Which of these 13 crystals that contain tantalum has a formation energy of -1.4881 eV/atom, give or take 0.0500 eV/atom? We go through them one by one, computing the formation energy with PBE+D3(BJ) in VASP 6.6.1.

To start with, this is the mean nearest-neighbour distance of each candidate from earlier calculations:

```
candidate,mean nearest-neighbour distance (Å)
TaMo3S8 (Pmm2),2.410
Ta2Mo2Se3S5 (Pm),2.454
TaMoTe2Se2 (P-6m2),2.668
TaAlCl8 (P2),2.217
TiTaSe2S2 (C2/m),2.476
TaBiTe4 (P2/m),2.843
Ta2Se3S (Cm),2.522
ZrTaTeS3 (P3m1),2.570
TaNbTe2Se2 (P3m1),2.658
TaNbTe2Se2 (Cm),2.646
TaNb2VO10 (Pm),1.823
TaMoSe4 (P-3m1),2.562
TaWTe3Se (P3m1),2.698
```

Among earlier results for crystals that contain tantalum, those with a larger mean nearest-neighbour distance mostly have a higher formation energy, so that is what guides the choice here. The first calculation is for TaBiTe4, and the result is -0.1626 eV/atom. The value lies above the target. A crystal with a smaller mean nearest-neighbour distance should help, so TaAlCl8 (2.217 Å) is next, giving -1.4867 eV/atom. That settles it: this crystal is the one we were looking for.